### KAlMo2O8 (P-3m1): which pressure gave the maximum zone-centre phonon frequency without LO shift we were after

We used VASP with PBEsol to work out which pressure gave KAlMo2O8 (P-3m1) a maximum zone-centre phonon frequency without LO shift of 1008 cm⁻¹, allowing 2 cm⁻¹ either way. Only the settings 0, 1.5, 3, 4.5 and 6 GPa are admissible for the calculations.

The first run, at 0 GPa, gave 995 cm⁻¹. That first run, at the outermost setting, gave a value that was too low. Nothing lay past it, so we went the other way to 1.5 GPa, and the result was 1008 cm⁻¹. This result was close enough to the target of 1008 cm⁻¹, and the search ended after two runs.